Which of 10 crystals of space group Cmcm has a density of 2.95 g/cm³, within 0.10 g/cm³? The density is calculated one candidate at a time with PBE+D3(BJ) in VASP 6.6.1.

Known values of the mean atomic mass for all candidates:

```
candidate   mean atomic mass (u)
V2O5                       25.98
LiHf2CuSe5                 91.37
LaTe3                     130.43
W3MoSe8                   106.60
NbAgSe2O7                  42.79
YTe3                      117.93
HfTe5                     136.08
PbGeO3                     65.57
Ta2NiS5                    72.61
CuO2                       31.85
```

Earlier data on crystals of space group Cmcm show a trend. A higher mean atomic mass mostly comes with a higher density.

1. NbAgSe2O7 is calculated first. The density is 5.05 g/cm³.
2. This is too high. A crystal with a lower mean atomic mass is next: V2O5, with 25.98 u. It gives 3.00 g/cm³.

This is the crystal sought. The search ends after two runs.